The goal is a volume per atom of 16.453 Å³ for CdSnO2 (P2_1/m), within 0.200 Å³. We vary the pressure and calculate with PBE+D3(BJ) in VASP. Calculations are available only at 0, 3, 6, 9 and 12 GPa.

A first run at 0 GPa yields 17.190 Å³.

The value so far is too high. Since pressure lowers the volume per atom, the next run uses 6 GPa. It gives 15.756 Å³.

Drawing a straight line through the last two results points to about 3.1 GPa. At the nearest setting, 3 GPa, the result is 16.384 Å³.

It matches the target of 16.453 Å³ within the tolerance. No further runs are needed.